A crystal with a chosen density among crystals of space group R-3c

Here is how I searched the 11 crystals of space group R-3c for one with a density of 6.517 g/cm³, to within 0.100 g/cm³. Each density was calculated separately with PBEsol in VASP. The mean atomic mass, which did not need calculating, is given for each candidate in the table below.

```
candidate  mean atomic mass (u)
LaCrO3                     47.8
ScInO3                     41.6
ScGaO3                     32.5
ZnGeO3                     37.2
DyAlO3                     47.5
YAlSe3                     70.6
LaTiO3                     47.0
ScF3                       25.5
Sr3FeIrO6                  55.2
WSbAs3                    106.1
Fe2S3                      41.6
```

For crystals of space group R-3c, earlier results show the mean atomic mass and density mostly rise together: where the mean atomic mass is higher, the density is mostly higher as well. That guided the choice.

My first choice was ScGaO3, and its density turned out to be 4.688 g/cm³.

To bring the value up, the next candidate needed a higher mean atomic mass, so I took Sr3FeIrO6 (55.2 u), which gave 6.935 g/cm³.

From a straight line through the last two results I estimated a mean atomic mass of about 51.0 u, and LaCrO3, at 47.8 u, was the closest one still untried. Its result was 6.981 g/cm³.

The rule of thumb failed for LaCrO3, whose result lay further from the target, so the mean atomic mass alone does not settle it. The search continued from that point. Since the result was above the target, I moved to ScInO3, with a lower mean atomic mass of 41.6 u, and got 5.629 g/cm³.

A linear estimate from the last two results gives a mean atomic mass of roughly 45.7 u, so I took LaTiO3, the nearest of those left at 47.0 u, and got 6.503 g/cm³.

This is therefore the crystal the search was meant to find, reached after five runs.